Selecting a crystal with a target mean nearest-neighbour distance from crystals of space group Pmm2

From 13 crystals of space group Pmm2, a crystal with a mean nearest-neighbour distance of 2.1901 Å, within 0.0300 Å, was sought. Each candidate was calculated individually with revTPSS in VASP. For all candidates, the mean atomic mass had been determined previously. The values are listed below.

```
candidate	mean atomic mass (u)
VCd2SbAs4	87.15
Ca2Ag2SbAs	82.10
MgCdB2C2	30.39
HfWC2	96.59
TaCd2SbAs4	103.40
MgGaB2C2	23.28
Ti2PdPtSiGe	82.99
In4SbAsP2	89.74
NbMoN2	54.22
MgHgTeSe	107.87
CdCuSnO3	57.11
NbCd2SbAs4	92.40
GaB3As4	50.23
```

Earlier results for crystals of space group Pmm2 had shown a tendency for those with a higher mean atomic mass to have a larger mean nearest-neighbour distance as well, and the search made use of this. The first candidate was Ca2Ag2SbAs, for which the mean nearest-neighbour distance came out as 2.7822 Å. The next candidate, MgCdB2C2, was chosen for its lower mean atomic mass of 30.39 u, because the previous value was too high. It gave 1.8953 Å. From the last two results, a straight line indicated a mean atomic mass of about 47.58 u. Of the crystals not yet calculated, GaB3As4 (50.23 u) was closest and gave 2.1270 Å. The straight line through the previous two results reached the target at a mean atomic mass of about 55.63 u. Among those left, NbMoN2 was nearest, at 54.22 u, and its result was 2.2023 Å. This crystal was therefore the one sought, and the search ended.